# Finding the share of Ba replaced by Sr that gives Ba (bcc) a chosen density

The task is to find the share of Ba replaced by Sr at which Ba (bcc) has a density of 3.81 g/cm³. A result within 0.05 g/cm³ counts. We use PBEsol in Quantum ESPRESSO 7.5. The answer must come from the settings we can actually run. Those are 0, 25, 50, 75 and 100 %, and only those.

First try: 25 %. This gives 3.69 g/cm³. We are too low, and one point says nothing about the slope. Next we run at 75 %, and get 3.14 g/cm³. The value moved away from the target. We reverse and run at 0 %. This gives 3.92 g/cm³. None of the settings gives a result within the tolerance. The target of 3.81 g/cm³ is bracketed by the neighbours 0 % and 25 %. Of these, 0 % comes closest, with 3.92 g/cm³. If we join the two results by a straight line, the target sits at about 12 %.